**Choosing the biaxial strain in the (100) plane for a set minimum direct gap in YScIn2N4 (Cm)**

At which biaxial strain in the (100) plane does the minimum direct gap of YScIn2N4 (Cm) reach 1.80 eV, within 0.02 eV? Calculations with r2SCAN in VASP answer this. Results can be obtained at -2, -1, 0, +1 and +2 % only.

The first run is at 0 % and gives 1.72 eV. This is below the target. To learn which way to go, a second run is made at +1 %. It gives 1.63 eV. Joined by a straight line, the last two runs reach the target at about −0.9 %. So the next run is at −1 %, the nearest setting available. It gives 1.79 eV. This lies within the tolerance. The search ends after three runs.